For TiAsCl (P3m1), the biaxial strain in the (0001) plane is varied until the volume per atom reaches 20.499 Å³, within 0.030 Å³. Each value comes from PBE+D3(BJ) in GPAW 26.7.0. Only the settings -1, -0.5, 0, +0.5 and +1 % are available for runs.

Starting at +1 %, the result is 20.658 Å³.

Stretching a crystal usually gives it more volume. With the value so far too high, the search continues at 0 %, which yields 20.341 Å³.

A linear estimate from the last two points puts the target near +0.50 %. We run at +0.5 %, the closest setting, and get 20.499 Å³.

The result lies within the tolerance, and the search ends after three runs.